The biaxial strain in the (100) plane is varied for CdSiAs2 (I-42d). The aim is a mean nearest-neighbour distance of 2.4140 Å, with a tolerance of 0.0010 Å. The unnamed code computes each run with HISS. The search is limited to the settings -1, 0, +1 and +2 %.

A run at 0 % comes first. It returns 2.4229 Å. The value so far is too high. We know that stretching a crystal usually moves its atoms apart. The next setting is therefore -1 %. It gives 2.4140 Å. That lies within the tolerance. The search took two runs.